For LiCu4As2P (P4/mmm), the aim is a mean nearest-neighbour distance of 2.295 Å within 0.004 Å. The pressure is varied, and each setting is calculated with PET-OMAD-S in UPET. The available settings for this search are 0, 4, 8, 12 and 16 GPa, so the answer has to be taken from these alone.

At 0 GPa, the starting point, the result is 2.359 Å. Because pressure usually brings the atoms closer together, a result that is too high tells us which side of the range to try next. We therefore choose 8 GPa and obtain 2.303 Å. Going further in the same direction, to 16 GPa, gives 2.259 Å. Since the results at 8 GPa and 16 GPa bracket the target, we try 12 GPa, which lies in between, and obtain 2.281 Å. No setting among those available is within the tolerance. The results for the neighbouring settings 8 GPa and 12 GPa enclose the target of 2.295 Å, and the nearer one is 8 GPa with 2.303 Å. If the result varies linearly between them, the target corresponds to about 9.5 GPa.